This page tracks a search through 9 crystals that contain nitrogen for a volume per atom of 11.97 Å³ within 0.20 Å³, with each candidate calculated separately in the unnamed plane-wave code at the BLYP+D3(BJ) level.

The mean atomic mass is already known for every candidate and is listed below.

```
candidate	structure	mean atomic mass (u)
AlN	zinc blende	20.49
GaN	wurtzite	41.87
ZrN	rock salt	52.62
AlN	rock salt	20.49
Ta3N	P-3m1	139.21
TaN	P-62m	97.48
HfN	zinc blende	96.25
GaN	WC type	41.87
TaN	WC type	97.48
```

Earlier results for crystals that contain nitrogen show that those with a higher mean atomic mass mostly have a larger volume per atom, and this guides which candidate to try next. The search begins with HfN, at 14.64 Å³. That is too high, so a crystal with a lower mean atomic mass is next: GaN (wurtzite), whose mean atomic mass is 41.87 u. It gives 11.36 Å³. A linear estimate based on the last two results points to a mean atomic mass of about 51.98 u. Among the candidates still open, ZrN (52.62 u) is nearest, giving 11.88 Å³. Since the result agrees with the target value, 11.97 Å³, within the tolerance, this is the crystal we wanted.